Pressure as a route to a target lattice parameter c in BaSrNb2O6 (P4/mmm)

To find the pressure that brings the lattice parameter c of BaSrNb2O6 (P4/mmm) to 8.242 Å within 0.010 Å, runs with SevenNet-0 in SevenNet are made at several settings. Runs could be performed at 0, 5, 10 and 20 GPa and at no other settings.

To begin with, a run at 5 GPa gives 8.161 Å. Here the value was too low, and pressure usually shortens the lattice parameters. The next setting chosen on that basis was 0 GPa, giving 8.241 Å. That result is within the tolerance, and no further runs were needed.